## A search of films with (110) faces that contain palladium for a chosen net spin moment per atom

The question is which of 9 films with (110) faces that contain palladium has a net spin moment per atom of 0.609 μB, within 0.050 μB. The net spin moment per atom is calculated with PBEsol in VASP, one candidate at a time.

Earlier calculations have already provided the density of states near the Fermi level of every candidate, summarised in the table that follows.

| candidate | crystal structure | film | DOS within 0.2 eV of the Fermi level (states/eV per atom) |
|---|---|---|---|
| Co2Pd(110) | I4/mmm | 5.5 Å | 1.1 |
| Co4AgPd(110) | – | 7 Å, Ag at the surface | 0.9 |
| NiPd(110) | P4/mmm | 5.6 Å | 1.7 |
| Fe2PdPt(110) | Pmmm | 6.5 Å | 0.9 |
| InNi6Pd(110) | – | 8 Å, In at the surface | 1.5 |
| MnCrNiPd(110) | – | 8 Å, Cr at the surface | 1.2 |
| Mn2CrFePd2Si2(110) | – | 8 Å, Cr at the surface | 0.5 |
| Ni4PdPt(110) | – | 8 Å, Pd at the surface | 1.7 |
| FePdRh2(110) | – | 8 Å, Fe at the surface | 1.4 |

Earlier results for films with (110) faces that contain palladium show that those with a higher density of states near the Fermi level mostly have a smaller net spin moment per atom, and this guides the choice of candidates. Starting with Mn2CrFePd2Si2(110), the calculation gives 1.532 μB. As the result is too high, the search moves to a higher density of states near the Fermi level and takes MnCrNiPd(110) (1.2 states/eV per atom), which comes out at 2.035 μB. Contrary to the rule of thumb, MnCrNiPd(110) took the result further from the target, which shows that the density of states near the Fermi level does not decide the matter alone. The search goes on. As the result is too high, the search moves to a higher density of states near the Fermi level and takes NiPd(110) (1.7 states/eV per atom), which comes out at 0.595 μB. This result lies within the tolerance, and the crystal is the one sought.